### Setting the density of Cd2AsCl (P3m1) through control of biaxial strain in the (0001) plane

Calculations with PBE in GPAW 26.7.0 serve to establish the biaxial strain in the (0001) plane at which Cd2AsCl (P3m1) attains a density of 4.63 g/cm³, within 0.01 g/cm³. The available runs are restricted to the settings -2.4, -1.2, 0, +1.2 and +2.4 %.

A first calculation at 0 % gives 4.52 g/cm³. It is known that stretching a crystal usually lowers its density. With the present value too low, the appropriate next setting is −1.2 %, and it gives 4.57 g/cm³. A linear estimate from the last two runs places the target near −2.6 %. The closest setting available, −2.4 %, yields 4.63 g/cm³. The result agrees with the target of 4.63 g/cm³ within the tolerance, so no further run is needed.